Among 8 point defects in crystals that contain indium, one is sought whose maximum gap near the Fermi level lies within 0.050 eV of 0.233 eV. Each candidate is calculated in turn with r2SCAN+rVV10 in the unnamed code.

Earlier calculations give the following values of distance to the site's neighbours for the candidates.

```json
[
  {"candidate": "ScAlGaInO6", "crystal structure": "R3", "defect": "Hg-doped, cell of 40 atoms", "mean distance to neighbours (Å)": 2.237},
  {"candidate": "Ga3In4AsP6", "crystal structure": "Cm", "defect": "Si-doped, cell of 28 atoms", "mean distance to neighbours (Å)": 2.480},
  {"candidate": "InO", "crystal structure": "I4/mmm", "defect": "25% Pb", "mean distance to neighbours (Å)": 2.298},
  {"candidate": "InSe", "crystal structure": "R3m", "defect": "12.5% Pd", "mean distance to neighbours (Å)": 2.665},
  {"candidate": "NbInO4", "crystal structure": "P2/c", "defect": "Pb-doped, cell of 24 atoms", "mean distance to neighbours (Å)": 2.293},
  {"candidate": "GaInO3", "crystal structure": "P6_3/mmc", "defect": "25% Pb", "mean distance to neighbours (Å)": 2.308},
  {"candidate": "Ba2In2O5", "crystal structure": "Ima2", "defect": "Cd-doped, cell of 36 atoms", "mean distance to neighbours (Å)": 2.269},
  {"candidate": "Ga3InTeSe3", "crystal structure": "P3m1", "defect": "Sn-doped, cell of 32 atoms", "mean distance to neighbours (Å)": 2.648}
]
```

Earlier work on point defects in crystals that contain indium shows that a larger distance to the site's neighbours is mostly found together with a smaller maximum gap near the Fermi level, and this is used to direct the search. The first candidate is Cd-doped Ba2In2O5, and its maximum gap near the Fermi level comes out at 1.343 eV. The result exceeds the target. The next candidate therefore has a larger distance to the site's neighbours: Si-doped Ga3In4AsP6 (2.480 Å), which gives 1.218 eV. Above target. Next: InSe with 12.5% Pd, larger distance to the site's neighbours (2.665 Å). Result: 0.225 eV. This crystal meets the target of 0.233 eV, which concludes the search after three runs.